### Matching a target bulk modulus among crystals that contain zinc

Which of 9 crystals that contain zinc has a bulk modulus of 110 GPa, within 4 GPa? The bulk modulus is calculated with r2SCAN+D4 in the unnamed plane-wave code, one candidate at a time. Here is the mean nearest-neighbour distance for each candidate, taken from earlier calculations.

| candidate | mean nearest-neighbour distance (Å) |
|---|---|
| ZnCd3Se4 (I-42m) | 2.6114 |
| Zn3CdSe4 (I-42m) | 2.5139 |
| MgZn3Cd2O6 (P31m) | 1.9863 |
| Mg3Zn2CdSe6 (P31m) | 2.5014 |
| MgZnCd2S4 (Pm) | 2.4108 |
| Zn2AlGa2InO8 (C2/m) | 1.9614 |
| ZnCdSe2 (P-4m2) | 2.6250 |
| ZnCdO2 (P3m1) | 2.0097 |
| ZnSe (P4/nmm) | 2.5031 |

Previous results for crystals that contain zinc point to a simple pattern. Where the mean nearest-neighbour distance is larger, the bulk modulus is mostly lower, and the search follows that.

The first candidate is ZnSe, with a bulk modulus of 25 GPa. Since the value falls short, we turn to MgZn3Cd2O6, with a smaller mean nearest-neighbour distance of 1.9863 Å. The result is 130 GPa. By a straight line through the two latest points, the target corresponds to a mean nearest-neighbour distance of about 2.0847 Å. We pick ZnCdO2, at 2.0097 Å, and get 123 GPa. The result is above the target. Moving to a larger mean nearest-neighbour distance, we try MgZnCd2S4 (2.4108 Å), which gives 65 GPa. The results so far, together with the search rule, narrow the wanted mean nearest-neighbour distance to between 2.0097 Å and 2.4108 Å. Unfortunately, no candidate left to try falls there, so the search ends here. The closest value we saw was 123 GPa, for ZnCdO2.